Search among crystals of space group R3m by minimum optical phonon frequency

Calculations with r2SCAN in VASP are made, candidate by candidate, to find which of 9 crystals of space group R3m reaches a minimum optical phonon frequency of 146.21 cm⁻¹ within 5.00 cm⁻¹. The bulk modulus of each candidate is known from earlier calculations and is listed below.

| candidate | bulk modulus (GPa) |
|---|---|
| InCdAsTe | 47.57 |
| In2SbAs | 48.87 |
| In2AsP | 63.12 |
| HgCdSe2 | 50.74 |
| KNbO3 | 126.15 |
| B2SbAs | 118.60 |
| MgGeN2 | 147.47 |
| AlBP2 | 110.25 |
| Al2PN | 123.38 |

For crystals of space group R3m, earlier results indicate that the minimum optical phonon frequency is mostly higher where the bulk modulus is higher. Candidates are chosen accordingly.

Calculation of the first candidate, KNbO3, yields 187.04 cm⁻¹. A lower bulk modulus is sought because the last value is too high. The candidate AlBP2 (110.25 GPa) is taken and gives 146.40 cm⁻¹. The target of 146.21 cm⁻¹ is met, so this is the crystal that was looked for.